A formation energy of -0.9926 eV/atom, within 0.0800 eV/atom, is looked for among 11 crystals of space group C2. Candidates are calculated singly with PBEsol in SIESTA 5.4.2. The mean atomic mass is already known for each candidate and is listed below.

| candidate | mean atomic mass (u) |
|---|---|
| Cu3Au2Sn | 117.21 |
| ZrHf3Si6Ge2 | 78.37 |
| Ga2In4Sb3As3 | 99.06 |
| W3Mo5 | 128.91 |
| Si2Ge3PbN8 | 42.38 |
| V2ZnCdO7 | 35.61 |
| NiSi | 43.39 |
| SnPbSeS | 109.24 |
| Ga2Cd4AgAuO8 | 63.87 |
| Si2Ge3SnN8 | 36.06 |
| LaYSi2O7 | 36.00 |

The candidates were chosen with the help of a trend seen in earlier results for crystals of space group C2: where the mean atomic mass is higher, the formation energy is mostly higher as well.

The search is started with W3Mo5. Its formation energy is found to be -0.0032 eV/atom. Too high a value is found, so the search moves to a lower mean atomic mass. For Ga2In4Sb3As3, with 99.06 u, -0.1563 eV/atom is obtained. With the result above the target, ZrHf3Si6Ge2 is calculated next, as its mean atomic mass of 78.37 u is lower. This yields -0.6116 eV/atom. The linear estimate from the last two results is a mean atomic mass of about 61.06 u. The remaining candidate nearest to that is Ga2Cd4AgAuO8, at 63.87 u, and it gave -1.0413 eV/atom. The search is complete at this point. The crystal sought is this one, found after four runs.